### Setting the minimum direct gap of AlInO3 (R3c) by varying the pressure

Our question concerns AlInO3 (R3c): which pressure yields a minimum direct gap of 4.13 eV within 0.02 eV? We proceed by running HSE06@PBE calculations in GPAW. Structural relaxation was carried out earlier with PBE and not repeated for these calculations. Calculations are available only at 0, 5, 10 and 15 GPa, so the answer has to be one of these settings.

The search opens with a run at 0 GPa, which gives 3.80 eV. 5 GPa comes next, because the first run sat at an extreme of the range and fell short. It gives 3.93 eV. A straight line through the last two runs reaches the target at about 12.7 GPa. The nearest available setting is 15 GPa, which gives 4.12 eV. We have thus reached 4.13 eV within the tolerance, and the search finishes here.